## A search of crystals that contain niobium for a given maximum zone-centre phonon frequency without LO shift

Among 11 crystals that contain niobium, which has a maximum zone-centre phonon frequency without LO shift of 276.93 cm⁻¹, within 10.00 cm⁻¹? We calculate the maximum zone-centre phonon frequency without LO shift for one candidate after another with GFN1-xTB in tblite 0.8.0. The table lists the mean nearest-neighbour distance of every candidate, taken from earlier calculations.

```json
[
  {"candidate": "NbWMo2Se8 (Pmm2)", "mean nearest-neighbour distance (Å)": 2.54},
  {"candidate": "Ti2NbMoS8 (C2/m)", "mean nearest-neighbour distance (Å)": 2.37},
  {"candidate": "NbMoS4 (P2/m)", "mean nearest-neighbour distance (Å)": 2.42},
  {"candidate": "NbW6 (Fmmm)", "mean nearest-neighbour distance (Å)": 2.78},
  {"candidate": "NbW3Se2S6 (P3m1)", "mean nearest-neighbour distance (Å)": 2.44},
  {"candidate": "TiNbS4 (Cmmm)", "mean nearest-neighbour distance (Å)": 2.36},
  {"candidate": "NbW6 (C2/m)", "mean nearest-neighbour distance (Å)": 2.77},
  {"candidate": "NbWMo2Se8 (P3m1)", "mean nearest-neighbour distance (Å)": 2.55},
  {"candidate": "NbRu3O8 (Cmmm)", "mean nearest-neighbour distance (Å)": 1.94},
  {"candidate": "NbW2MoS8 (P-6m2)", "mean nearest-neighbour distance (Å)": 2.43},
  {"candidate": "NbSi3C4 (P3m1)", "mean nearest-neighbour distance (Å)": 1.94}
]
```

For crystals that contain niobium, earlier results indicate that the maximum zone-centre phonon frequency without LO shift is mostly lower where the mean nearest-neighbour distance is larger. The choice of candidates follows this trend.

We begin with NbSi3C4 and obtain 798.35 cm⁻¹.

The value exceeds the target, so the choice moves to a larger mean nearest-neighbour distance. NbW6 (Fmmm) (2.78 Å) gives 280.71 cm⁻¹.

The result meets the target of 276.93 cm⁻¹, so this is the crystal that was looked for.